Calculations with PBE in VASP were used to establish the share of O replaced by N at which HfGeO4 (Cmmm) attained a distance to the site's neighbours of 2.0484 Å, with a tolerance of 0.0020 Å. The grid of settings comprised 0, 3.12, 6.25 and 12.5 % only.

The initial setting was 0 %, giving 2.0094 Å. The starting run was made at the end of the available range, and its value was too low. Only settings on one side were left, and 6.25 % was tried next. It gave 2.0529 Å. The runs at 0 % and 6.25 % lay on either side of the target. The next calculation, at 3.12 %, gave 2.0481 Å. The result met the target of 2.0484 Å within the tolerance, so no further runs were made. Between the runs, interpolation gave about 3.32 % as the setting for exactly 2.0484 Å.